### A screen of chlorine-doped crystals by substitution energy

Which of 13 chlorine-doped crystals has a substitution energy of 2.977 eV, within 0.200 eV? The substitution energy was calculated for one candidate at a time with MACE-MPA-0 in MACE. The table below gives, for each candidate, the change in volume per atom obtained in earlier calculations.

```
candidate   crystal structure                      defect  change in volume (%)
NaTlO2                   R-3m  Cl-doped, cell of 28 atoms                   4.5
Be3Cd2TeS4                R3m  Cl-doped, cell of 30 atoms                   1.7
HfSO                    P2_13  Cl-doped, cell of 24 atoms                   0.2
Ge2SnTe2Se               P3m1  Cl-doped, cell of 24 atoms                  -1.2
Cu7AgO4                  P2/m  Cl-doped, cell of 24 atoms                   3.7
AlInCu2O4                P2/m  Cl-doped, cell of 32 atoms                   2.1
Cu2ZnSnSe4                I-4  Cl-doped, cell of 40 atoms                   0.6
Hf2TiN3                  Immm  Cl-doped, cell of 30 atoms                   2.7
Mg6TeSe3S2               P3m1  Cl-doped, cell of 48 atoms                  -0.5
Ti2N                 I4_1/amd  Cl-doped, cell of 30 atoms                   2.8
Cu2GeSe3                 Imm2  Cl-doped, cell of 30 atoms                   0.9
CuO                  wurtzite  Cl-doped, cell of 36 atoms                   2.8
ZrSeS                    Imma  Cl-doped, cell of 24 atoms                  -0.6
```

Within chlorine-doped crystals, the change in volume per atom and the substitution energy have mostly risen together in earlier results, those with a larger change in volume per atom having a higher substitution energy. The next candidate is chosen accordingly.

For Cl-doped Ge2SnTe2Se, the first candidate, the calculated substitution energy is -0.452 eV.

The value lies below the target. Cl-doped AlInCu2O4, whose change in volume per atom is larger at 2.1 %, is therefore calculated next and gives 3.368 eV.

Linear estimate from the last two points: target at a change in volume per atom of about 1.8 %. Closest remaining candidate: Cl-doped Be3Cd2TeS4, at 1.7 %. Result: 0.590 eV.

The search ends here without a match. Going by the results so far and the rule that guided the search, the wanted crystal should have a change in volume per atom between 1.7 % and 2.1 %, but none of the untried candidates falls in that range. The closest result was that of Cl-doped AlInCu2O4, at 3.368 eV.